Choosing pressure to set the lattice parameter c of GePbP2 (R3m)

Question: what pressure gives GePbP2 (R3m) a lattice parameter c of 25.234 Å, within 0.070 Å? The runs below use rev-vdW-DF2 as implemented in VASP. I can run calculations only at the following settings: 0, 1.5, 3 and 6 GPa.

At 0 GPa, the result is 26.024 Å. The value so far is too high. Since pressure usually shortens the lattice parameters, I moved to 3 GPa, which gives 24.909 Å. Fitting a straight line to the last two runs, I expect the target near 2.1 GPa. The run at 1.5 GPa, the nearest option, gives 25.278 Å. The value is close enough to 25.234 Å, so I end the search after three runs.

All runs from this brief appear below in the order in which they were made.

| pressure (GPa) | c (Å) |
|---|---|
| 0 | 26.024 |
| 3 | 24.909 |
| 1.5 | 25.278 |